## Finding a target band gap among crystals that contain cadmium

The aim is to find, among 14 crystals that contain cadmium, one with a band gap of 2.05 eV, within 0.06 eV. Candidates are calculated one by one with HSE06@PBE in GPAW 26.7.0. Before these calculations, all structures were relaxed with PBEsol.

Known values of mean atomic mass for the candidates:

```
candidate    structure  mean atomic mass (u)
ZnCd5S6             R3                    68
CdAgAsO4          Cmcm                    51
CdSe4S          Pmn2_1                    77
Cd4Pb2SeS5        P3m1                    92
Mg3Zn2CdTe6       P3m1                    90
MgCdO2            R-3m                    42
MgZn2CdSe4        P3m1                    73
CaCdF4            Cmmm                    38
Mg2ZnCdO4         P4mm                    36
ZnCd3SeS3          R3m                    72
MgCdS2          P4/mmm                    50
Cd4Te3Se         P-4m2                   114
Na2CdSnS4        I-42m                    51
Zn3CdTe2Se2         Pm                    90
```

Among crystals that contain cadmium, a higher mean atomic mass mostly goes with a smaller band gap, according to earlier results. The search uses this.

First calculated: MgCdS2, at 1.08 eV.

To bring the value up, Mg2ZnCdO4 is taken next, with a lower mean atomic mass of 36 u. It gives 2.06 eV.

It matches the target of 2.05 eV. Search complete after two runs.